Finding the pressure that gives GeBi4Te7 (P-3m1) a chosen band gap

For GeBi4Te7 (P-3m1), the band gap should reach 0.298 eV, within 0.004 eV. The task is to find the pressure at which this happens. Each run is an LDA (VWN) calculation in FLEUR MaX-R8.1. These calculations start from structures that had already been relaxed with rev-vdW-DF2. Runs are possible only at the following settings: 0, 1, 2, 3 and 4 GPa.

A first run is made at 0 GPa. It gives 0.358 eV.

A value above the target at the end of the range leaves only one direction open. The run with 2 GPa comes next and gives 0.298 eV. This value is close enough to 0.298 eV. No further runs are needed.